The goal is a minimum direct gap of 2.23 eV, within 0.01 eV, for Al2GaInO6 (Cm). The setting to adjust is the strain along [100] under uniaxial stress, and each run uses PBE in VASP 6.6.1. For this exercise, the available settings are limited to -3, -2, -1 and 0 %.

The search begins at 0 %, which gives 2.15 eV.
Since the starting setting was an extreme one and its result came out too low, the search can only move in one direction. Trying −2 % gives 2.23 eV.
Since this is within the tolerance, no further runs are needed. In total the search took two runs.